The aim is to find the biaxial strain in the (001) plane at which WO3 (ReO3 type) has an in-plane stress of 11.952 GPa, to within 1.000 GPa. The runs use PBE in Quantum ESPRESSO. Only the settings -2, -1, +1 and +2 % are available, so the search is limited to these values.

We start at +1 % and get 6.159 GPa.

Because more stretching needs more tensile stress and the current value is too low, the next setting to try is +2 %. This yields 11.573 GPa. This meets the target of 11.952 GPa within the tolerance. The search is complete.